Finding the biaxial strain in the (001) plane that gives CdTe (zinc blende) the right phonon-limited hole mobility at 300 K

This search looks for the biaxial strain in the (001) plane that brings the phonon-limited hole mobility at 300 K of CdTe (zinc blende) to 122 cm²/(V s), to within 1 cm²/(V s), using PBEsol in Quantum ESPRESSO. Mobilities combine HSE06 bands (VASP) with GGA electron–phonon couplings (Quantum ESPRESSO). Because runs can only be performed at 0, +0.5, +1 and +1.5 %, the question comes down to choosing among these settings.

At 0 %, the opening run comes out at 101 cm²/(V s). Since the opening run was already at an extreme setting and fell short, the search could only move in one direction from there. It turned next to +1 %, which yields 109 cm²/(V s). Heading the right way but not yet far enough, the search pushes on to +1.5 %, where the result is 122 cm²/(V s). This is within the tolerance of the target value, so no further runs are needed.